## Which biaxial strain in the (001) plane gives Ta4C5 (I4/m) the right volume per atom

The question here is at which biaxial strain in the (001) plane the volume per atom of Ta4C5 (I4/m) reaches 12.433 Å³, within 0.040 Å³. We'll answer it with PBE calculations in VASP 6.6.1. Keep in mind that the choices are -2, -1, 0, +1 and +2 %. We can't do a run at any other setting.

We start at 0 % and get 12.133 Å³.
So far the result is too low. The physics helps here: stretching a crystal usually gives it more volume. Following that, we pick +1 %, which comes out at 12.323 Å³.
If you draw a straight line through the last two points, it reaches the target near +1.6 %. So we go to +2 %, the closest available, and get 12.500 Å³.
We end up between +1 % and +2 %, two adjacent settings whose results straddle 12.433 Å³. Neither is close enough. If we pick the nearer, that's +2 % at 12.500 Å³, and a straight line between the two results crosses the target at around +1.6 %.

Here is the whole sequence of runs, first to last.

| strain (%) | volume per atom (Å³) |
|---|---|
| 0 | 12.133 |
| 1 | 12.323 |
| 2 | 12.500 |